**Finding a target effective electron mass within crystals of two elements**

Which of 13 crystals of two elements has an effective electron mass of 0.102 mₑ, within 0.020 mₑ? I calculate the effective electron mass with LDA in GPAW 26.7.0, one candidate at a time. All structures come from an earlier relaxation with PBEsol. The minimum direct gap of each candidate is known from earlier calculations and is listed below.

\begin{tabular}{lrr}
\hline
candidate & structure & minimum direct gap (eV) \\
\hline
Ge3N4 & I-43d & 1.966 \\
CdS & wurtzite & 0.949 \\
ZnSe & wurtzite & 1.147 \\
ZnF2 & P3\_121 & 3.582 \\
P2Se5 & Fdd2 & 0.430 \\
TlCl & rock salt & 2.041 \\
GeO2 & P3\_221 & 3.370 \\
MgSe & rock salt & 2.379 \\
CaSe & P6\_3/mmc & 2.337 \\
GaN & wurtzite & 2.092 \\
Al2S3 & R3 & 1.789 \\
PbF2 & Pnma & 4.366 \\
SrSe & rock salt & 2.615 \\
\hline
\end{tabular}

I chose candidates with this in mind: among crystals of two elements, earlier results show that the effective electron mass is mostly larger where the minimum direct gap is larger.

1. I start with ZnF2, whose effective electron mass comes out at 0.503 mₑ.
2. That is too high, so I take a crystal with a smaller minimum direct gap next: Al2S3, with 1.789 eV. It gives 0.247 mₑ.
3. A linear estimate gives a minimum direct gap of about 0.773 eV. The nearest remaining candidate is CdS with 0.949 eV, and its result is 0.106 mₑ.

With this result, the search is complete. This is the crystal I was after.